**Searching over pressure for a target volume per atom in Ba3Mg2Bi3 (P-4m2)**

At which pressure does the volume per atom of Ba3Mg2Bi3 (P-4m2) come to 37.767 Å³, within 0.400 Å³? I answered this with PET-OMat-S calculations in UPET. The available settings are 0, 1.5, 3, 4.5 and 6 GPa. No runs are possible between or beyond these values.

My first run was at 0 GPa. It gave 40.058 Å³. The current value is too high. Pressure lowers the volume per atom, so I chose 3 GPa as the next setting. It gave 35.687 Å³. A straight line through the last two runs reaches the target at about 1.6 GPa. The nearest setting available is 1.5 GPa, and it gave 37.607 Å³. Since this lies within the tolerance, no further runs were needed. The search took three runs in total.